### Finding the biaxial strain in the (001) plane that gives ScAlN2 (P4/nmm) a desired mean nearest-neighbour distance

This section seeks the biaxial strain in the (001) plane at which ScAlN2 (P4/nmm) attains a mean nearest-neighbour distance of 1.996 Å, to within 0.001 Å, using PBEsol as implemented in Quantum ESPRESSO. Calculations are available only at 0, +0.8, +1.6 and +2.4 %, so the answer can be given only in terms of these settings.

The first setting tried is 0 %, which gives 2.015 Å. The opening run used a setting at the limit of the range, and its value turned out to be too high. This left only one side of the range open, so the search moved on to +1.6 %, where the value was 1.995 Å. At +1.6 %, the calculation gives 1.995 Å, which is close enough to 1.996 Å, and the search therefore stops after two runs.